**Screening crystals that contain chlorine for a given effective electron mass**

Which of 13 crystals that contain chlorine has an effective electron mass of 0.55 mₑ, within 0.03 mₑ? We answer this by calculating the effective electron mass of one candidate after another with PBEsol in VASP 6.6.1.

For each candidate, the band gap from earlier calculations is given below.

| candidate | structure | band gap (eV) |
|---|---|---|
| Cu4Br3Cl | P-43m | 0.47 |
| CsTlICl | P4mm | 2.46 |
| Cs2Sr2Br3Cl3 | P-4m2 | 4.50 |
| Li4H3Cl | Pm-3m | 3.89 |
| CuCl | zinc blende | 0.55 |
| Li2HSeCl | Imma | 3.09 |
| SrCl2 | fluorite | 5.23 |
| K3Sb2Cl9 | P321 | 2.32 |
| Rb3Sb2Cl9 | P321 | 2.23 |
| CsAg2IBrCl | Pmmn | 2.12 |
| Mg2BrCl3 | P-6m2 | 2.86 |
| CsNaSn2Cl6 | P4/mmm | 0.55 |
| CsRbPb2IBr2Cl3 | Pmm2 | 1.56 |

The choice of candidates follows a trend from earlier results for crystals that contain chlorine: a larger band gap mostly comes with a larger effective electron mass.

1. For CsNaSn2Cl6, the first candidate, the effective electron mass comes out as 0.13 mₑ.
2. To raise the result, we select Li2HSeCl, with a larger band gap of 3.09 eV. Its value is 0.53 mₑ.

This crystal is therefore the one sought, found after two runs.